Setting the minimum direct gap of Zr2SiSnO8 (I-4m2) by biaxial strain in the (001) plane

The aim is the biaxial strain in the (001) plane at which the minimum direct gap of Zr2SiSnO8 (I-4m2) comes to 3.23 eV, within 0.01 eV. The runs use PBEsol in SIESTA. Structures come from a prior relaxation with PBE. Calculations are available only at -1, 0, +1 and +2 %.

Run one, at 0 %: 3.31 eV. This is too high, and a single run does not show which way to go. A second run at +1 % gives 3.27 eV. A straight line through the two latest results meets the target near +2.0 %, so the next run uses +2 % and gives 3.23 eV. The result lies close enough to 3.23 eV, within the tolerance, and the search is complete.